For AlB2N3 (C2/m), the question is at which pressure the minimum direct gap reaches 2.93 eV, within 0.01 eV. Calculations with PBEsol in GPAW answer it one run at a time. Before these calculations, each structure was relaxed with another method, r2SCAN+rVV10. Only the following settings can be computed: 0, 0.5, 1 and 1.5 GPa.

We begin at 0 GPa, which gives 2.89 eV. The first run already used a setting at one end of the available range, and its result came out too low. That leaves only settings on one side to try, so the next run uses 1 GPa. It gives 2.96 eV. Drawing a straight line through the two most recent results points to about 0.57 GPa. We take the closest setting, 0.5 GPa, and get 2.92 eV. That result lies within the tolerance, and the search ends here, after three runs.